### Adjusting the strain along [001] under uniaxial stress to set the volume per atom of Hf4Si2GeSnO16 (P-4m2)

Using MACE-MPA-0 in MACE 0.3.16, we look for the strain along [001] under uniaxial stress at which the volume per atom of Hf4Si2GeSnO16 (P-4m2) equals 11.84 Å³ to within 0.01 Å³. The choice is limited to -1.6, -0.8, 0, +0.8 and +1.6 %. Runs at other settings are not possible.

Our starting point is 0 %, which gives 11.88 Å³.

The result so far is too high, and stretching a crystal usually gives it more volume. On that basis the search continues with -0.8 %, which returns 11.84 Å³. Since this is within the tolerance, we stop here.